I am looking for a crystal among 15 crystals of space group P4/mmm that contain oxygen whose longitudinal speed of sound is 4.490 km/s, within 0.090 km/s. Each candidate is calculated in turn with r2SCAN in VASP 6.6.1. For all candidates the mean atomic mass is known in advance:

| candidate | mean atomic mass (u) |
|---|---|
| KHf2BiO6 | 70.1 |
| LuBi2ClO4 | 86.5 |
| BaZr2PbO6 | 62.3 |
| TaAlPb2O6 | 71.8 |
| SrAuO2 | 79.1 |
| KLaSn2O6 | 51.1 |
| ZrTiPb2O6 | 64.9 |
| Sr6SiGeO2 | 65.8 |
| KLaHf2O6 | 63.1 |
| BaTaNO2 | 72.9 |
| BaTaPO2 | 76.3 |
| BaNbPO2 | 58.6 |
| Ba2ZrPbO6 | 66.9 |
| SrAgO2 | 56.9 |
| KLaZr2O6 | 45.6 |

For crystals of space group P4/mmm that contain oxygen, earlier results suggest that a higher mean atomic mass mostly goes with a lower longitudinal speed of sound, and the choice of candidates follows this.

1. The calculation for TaAlPb2O6, the first candidate, gives 6.020 km/s.
2. Above target. The next choice is LuBi2ClO4, with a higher mean atomic mass of 86.5 u, giving 4.016 km/s.
3. The last two results, on a straight line, call for a mean atomic mass near 83.0 u. SrAuO2 comes closest with 79.1 u and gives 4.520 km/s.

That matches the target of 4.490 km/s, and the search stops after three runs.